We have 10 crystals that contain oxygen and want one with a mean nearest-neighbour distance of 2.0001 Å, allowing 0.0200 Å. Calculations with SCAN+rVV10 in VASP are made for one candidate at a time.

For every candidate the mean atomic mass is known beforehand, and we list it below.

```
candidate           mean atomic mass (u)
BaBiO3 (R-3)                        78.9
SrMnSO6 (P312)                      30.1
KO2 (I4/mmm)                        23.7
ScVO4 (I4_1/amd)                    26.6
MnO (wurtzite)                      35.5
SrCaSn2O6 (P4/mmm)                  46.1
HfO2 (rutile)                       70.2
MgHfO3 (R-3)                        50.2
BiFeO3 (R3c)                        62.6
SrMnWO6 (P312)                      46.9
```

A useful guide comes from earlier results for crystals that contain oxygen. Those with a higher mean atomic mass mostly have a larger mean nearest-neighbour distance, so we pick candidates with this in mind. First we calculate HfO2 and find 2.0677 Å. This is too high, so we turn to a crystal with a lower mean atomic mass: BiFeO3, whose mean atomic mass is 62.6 u. It gives 2.0105 Å. This crystal meets the requirement, which completes the search.